At which share of Sr replaced by Ba does SrO (rock salt) have a lattice parameter a of 5.30 Å, to within 0.02 Å? Calculations with LDA in Quantum ESPRESSO are used to answer this. At present, the calculations can be carried out at 0, 25, 50, 75 and 100 % only.

At 25 %, the first result is 5.18 Å. Next comes 75 %, because the value is too low and one run alone does not tell which way to go. This gives 5.38 Å. The linear estimate through the last two points is about 55 %. At 50 %, the nearest setting available, the result is 5.29 Å. This lies within the tolerance, so the search ends here.